The biaxial strain in the (001) plane at which the in-plane stress of In5As4P (I-4) reaches -0.770 GPa, within 0.200 GPa, is determined from calculations with r2SCAN+D3(BJ)-ATM in the unnamed code. Only the settings -2, -1, +1 and +2 % could be sampled in the runs.

The initial run is performed at +1 % and gives 0.796 GPa. The last value was found to be too high. This points to the side of -2 %, because more stretching needs more tensile stress, and a value of -1.757 GPa was obtained with that setting. Assuming a linear dependence between the last two points, the target would be reached at about -0.8 %. At -1 %, the nearest setting available, -0.850 GPa is obtained. This is within the tolerance of the target, -0.770 GPa, and the search was ended after three runs.